**Search for the biaxial strain in the (0001) plane at which Sr2CaO3 (P-3m1) reaches a set volume per atom**

The question is at which biaxial strain in the (0001) plane the volume per atom of Sr2CaO3 (P-3m1) reaches 16.7 Å³, within 0.1 Å³. I answer it with revPBE+D3 calculations in SIESTA. The set of settings I can compute is fixed to -2.4, -1.2, 0, +1.2 and +2.4 %, and no other setting can be checked.

Run 1 is at -1.2 %. It gives 15.9 Å³. So far the value is too low. It is known that stretching a crystal usually gives it more volume. I therefore choose 0 % as the next setting and obtain 16.2 Å³. The linear estimate from the last two runs is about +2.0 %. The closest setting is +2.4 %. It gives 16.7 Å³. That meets the target of 16.7 Å³ within the tolerance, and the search ends after three runs.